### Screening tungsten-doped crystals that contain nitrogen for a wanted value of the substitution energy

Target: a substitution energy of 1.43 eV, within 0.10 eV, among 14 tungsten-doped crystals that contain nitrogen. Method: PBEsol in Quantum ESPRESSO, one candidate per run. For each candidate, the table lists the distance to the site's neighbours obtained in earlier calculations.

```
candidate  crystal structure                     defect  mean distance to neighbours (Å)
Zr2Hf2CN3               R-3m  W-doped, cell of 32 atoms                            2.251
Hf3TiN4                 Pmmm  W-doped, cell of 32 atoms                            2.218
Hf3C2N                I4/mmm  W-doped, cell of 30 atoms                            2.268
Nb3CN2                 P-6m2  W-doped, cell of 24 atoms                            2.201
Ti2NbMoN4              P-3m1  W-doped, cell of 32 atoms                            2.161
CrN                rock salt  W-doped, cell of 32 atoms                            2.094
InN                rock salt  W-doped, cell of 32 atoms                            2.130
TaNb2N3                 Amm2  W-doped, cell of 30 atoms                            2.188
HfTi2N3                P-3m1  W-doped, cell of 24 atoms                            2.196
ZrTiTaN3                P3m1  W-doped, cell of 24 atoms                            2.192
TiMoN2              P6_3/mmc  W-doped, cell of 32 atoms                            2.121
ZrHfTiN3                P3m1  W-doped, cell of 24 atoms                            2.187
HfTa2NbN4              P-6m2  W-doped, cell of 32 atoms                            2.197
ZrTiN2                 P-6m2  W-doped, cell of 36 atoms                            2.156
```

A guide for the search comes from earlier results for tungsten-doped crystals that contain nitrogen. Within this group, a larger distance to the site's neighbours mostly goes with a higher substitution energy.

We start with W-doped ZrTiN2. Its substitution energy comes out as 2.74 eV. The value is too high. We move to a smaller distance to the site's neighbours and take W-doped CrN (2.094 Å), which gives 0.29 eV. Joining the last two results by a straight line gives a distance to the site's neighbours of roughly 2.123 Å for the target. The nearest candidate left is W-doped TiMoN2 (2.121 Å), and it gives 0.11 eV. With W-doped TiMoN2 the value moved away from the target, contrary to the rule of thumb. The distance to the site's neighbours evidently does not decide everything, and the search goes on. Since the value is too low, the next crystal should have a larger distance to the site's neighbours. The choice is W-doped InN, at 2.130 Å, and it yields 1.38 eV. The deviation is within the tolerance. The crystal sought has therefore been found after four runs.